Setting the band gap of ZrSi3GeSnN8 (R3m) by strain along [0001] under uniaxial stress

Using VASP at the PBEsol level, we searched for the strain along [0001] under uniaxial stress giving ZrSi3GeSnN8 (R3m) a band gap of 0.896 eV, within 0.010 eV. Only -1.2, 0, +1.2 and +2.4 % can be used as settings for the runs.

We started at 0 %, which gives 0.995 eV.

Too high, but a single run gives no direction, so we added a run at −1.2 %. It gives 1.078 eV.

The last two points, joined by a straight line, meet the target at about +1.4 %. We used +1.2 %, the nearest setting, which gives 0.897 eV.

With 0.897 eV at +1.2 %, the target of 0.896 eV is met after three runs.